What biaxial strain in the (0001) plane puts the minimum direct gap of In4Te2SeS (P3m1) at 0.397 eV? Within 0.010 eV is good enough. We try settings one by one with PBE+D3(BJ) in VASP. Runs are possible at -1.5, -0.75, 0 and +0.75 %. That's the full list.

At 0 %, the result is 0.225 eV. That's our starting point. That's too low. One run doesn't tell us which way to go. So we try -1.5 % next. It gives 0.403 eV. This one is within the tolerance. So we are finished. It took two runs.